The task is to find, among 11 single layers, a crystal whose in-plane Young's modulus is 128 N/m. A deviation of 4 N/m is allowed. The calculations use LDA in VASP, one crystal after another. From earlier calculations, each candidate has a known mean nearest-neighbour distance. The table gives them.

```
candidate	mean nearest-neighbour distance (Å)
ZrSnS4	2.535
PtO2	2.016
CaSnI2F2	2.647
WTe2	2.702
MoS2	2.381
WSe2	2.514
In2TeSe	2.707
ZrSnTe4	2.875
WS2	2.390
WO2	2.028
NiO	1.850
```

What do earlier results tell us? For single layers, the in-plane Young's modulus is mostly lower when the mean nearest-neighbour distance is larger. We pick candidates with this in mind.

For In2TeSe, the first candidate, we get 48 N/m.

The result lies below the target. So we turn to MoS2, which has a smaller mean nearest-neighbour distance of 2.381 Å. Its value is 138 N/m.

A linear estimate from the last two results gives a mean nearest-neighbour distance of about 2.417 Å. Among the crystals left, WS2 is nearest, at 2.390 Å. There we get 153 N/m.

The value for WS2 went away from the target. The mean nearest-neighbour distance is clearly not the only factor. The search continues. We are too high. A crystal with a larger mean nearest-neighbour distance should help. WSe2 has 2.514 Å and gives 130 N/m.

This matches the target of 128 N/m, so this crystal is the answer.